Using PET-OMat-S in UPET 0.3.1, we searched among 12 films that contain cerium for one whose surface energy is 1.464 J/m², allowing a deviation of 0.030 J/m², and calculated the candidates one by one.

The table below lists the mean nearest-neighbour distance of the candidates, taken from calculations carried out earlier.

| candidate | crystal structure | film | mean nearest-neighbour distance (Å) |
|---|---|---|---|
| CeAuSb2(100) | P4/nmm | 4.4 Å | 2.90 |
| Ce2Al2SiGe(010) | Imm2 | 4.2 Å | 2.67 |
| CeAlSi(110) | I4_1md | 4.4 Å | 2.66 |
| CeNi2As2(100) | I4/mmm | 8.0 Å | 2.46 |
| Ce2AsN(11-20) | R-3m | 5.6 Å | 2.52 |
| CePdBi(110) | half-Heusler | 12.1 Å | 2.90 |
| CeCo2Si2(100) | I4/mmm | 3.9 Å | 2.27 |
| CeFeCoP2(100) | I-4m2 | 7.5 Å | 2.33 |
| CeBiS2O(100) | P4/nmm | 6.0 Å | 2.55 |
| CeZnSbO(100) | P4/nmm | 8.2 Å | 2.45 |
| Ce2O3(0001) | P-3m1 | 5.9 Å | 2.38 |
| CeFeSi(100) | P4/nmm | 4.0 Å | 2.26 |

Among films that contain cerium, a larger mean nearest-neighbour distance has generally gone together with a lower surface energy in earlier results, so the search was steered accordingly. We began with CeCo2Si2(100) and obtained a surface energy of 1.619 J/m². That was higher than wanted, so the search continued with Ce2O3(0001), which has a larger mean nearest-neighbour distance at 2.38 Å. Its result was 0.624 J/m². As that fell short of the target, CeFeCoP2(100) followed, a crystal with a smaller mean nearest-neighbour distance (2.33 Å), and it gave 1.446 J/m². That matches the target of 1.464 J/m², and the search was complete.